Objective: identify which of 9 crystals that contain indium has a minimum direct gap of 1.902 eV, within 0.070 eV. The minimum direct gap is calculated with MGGAC in VASP 6.6.1, one candidate at a time. Structural relaxation was done separately, with r2SCAN, prior to these calculations.

The mean atomic mass of each candidate is already known and is listed below.

| candidate | structure | mean atomic mass (u) |
|---|---|---|
| Al2Ga2InP5 | Imm2 | 46 |
| Sc2AlInN4 | P3m1 | 36 |
| KInP2S7 | C2 | 40 |
| Al2GaInP4 | Amm2 | 45 |
| CuInS2 | P-4m2 | 61 |
| In2CdO4 | spinel | 58 |
| Al5InN6 | P3m1 | 28 |
| Al3InN4 | P3m1 | 31 |
| CuInS2 | I-42d | 61 |

Guide for crystals that contain indium: a higher mean atomic mass mostly means a smaller minimum direct gap, according to earlier results.

First run: CuInS2 (I-42d), giving 0.654 eV. Since the value falls short of the target, KInP2S7 is chosen next for its lower mean atomic mass of 40 u. Result: 3.087 eV. The result is above the target, so the next candidate has a higher mean atomic mass: In2CdO4, at 58 u. It gives 1.944 eV. The target of 1.902 eV is met by this crystal, and the search stops here.